The question for MgAl2C2 (P-3m1) is at which biaxial strain in the (11-20) plane its band gap reaches 1.593 eV, within 0.008 eV. We answer it with WC calculations in Elk 10.4.9. All structures used here come from an earlier relaxation with PBEsol. We can run the calculations at -2.4, -1.6, -0.8 and 0 % and at no other settings.

At 0 %, the first result is 1.681 eV.

Run one was already at the end of the range, and the value was too high. That leaves one direction to go, so the next run used -0.8 %. Result: 1.645 eV.

The straight line through the two most recent runs hits the target around -1.96 %. At -1.6 %, the nearest available setting, we get 1.590 eV.

Close enough to the target of 1.593 eV, so we are done after three runs.

The table below lists every run from this memo in the order it was carried out.

| strain (%) | band gap (eV) |
|---|---|
| 0 | 1.681 |
| -0.8 | 1.645 |
| -1.6 | 1.590 |